The aim is to locate the strain along [1-100] under uniaxial stress for which Sb (R-3m) has a mean nearest-neighbour distance of 2.931 Å, accurate to 0.001 Å, and SevenNet calculations at the SevenNet-l3i5 level serve this purpose. Because runs can be performed only at -2.25, -1.5, -0.75 and 0 %, the discussion that follows is confined to these settings.

Starting at 0 %, one obtains 2.942 Å. The result so far was too high, and since stretching a crystal usually moves its atoms apart, the next run used -0.75 %, which gave 2.936 Å. The last two results, joined by a straight line, point to a setting of about -1.37 %. The nearest one, -1.5 %, gives 2.931 Å. This lies within the tolerance, and the search ended there.

All of the runs mentioned in this section appear in the table below, listed in the order they were performed.

```
strain (%)  mean nearest-neighbour distance (Å)
0                                         2.942
-0.75                                     2.936
-1.5                                      2.931
```